Finding the strain along [11-20] under uniaxial stress at which Ca2Hg3Ge (R-3m) reaches a target volume per atom

We want to know at which strain along [11-20] under uniaxial stress the volume per atom of Ca2Hg3Ge (R-3m) comes to 25.399 Å³, allowing 0.010 Å³ either way. PBE calculations in Quantum ESPRESSO 7.5 will tell us. Keep in mind that runs exist for 0, +1, +2 and +3 % only.

At 0 %, the first calculation gives 25.271 Å³. So far the value is too low. Since stretching a crystal usually gives it more volume, the next run uses +2 %, which gives 25.406 Å³. The result is within the tolerance, and the search is finished after two runs. By interpolation, the setting for exactly 25.399 Å³ is about +1.90 %.